Finding the strain along [111] under uniaxial stress that gives Al3Rh (Cu3Au type) the wanted density

The task is to find the strain along [111] under uniaxial stress at which the density of Al3Rh (Cu3Au type) reaches 5.405 g/cm³, within 0.004 g/cm³. We answer this with revTPSS calculations in VASP 6.6.1. The settings we are able to run are -2, -1, 0, +1 and +2 %, and no others.

The first setting is -1 %, which gives 5.384 g/cm³. The result so far is too low. Since stretching a crystal usually lowers its density, the next run uses -2 %, which gives 5.406 g/cm³. That is close enough to 5.405 g/cm³, and the search ends after two runs. For the record, interpolation between runs gives about -1.95 % for exactly 5.405 g/cm³.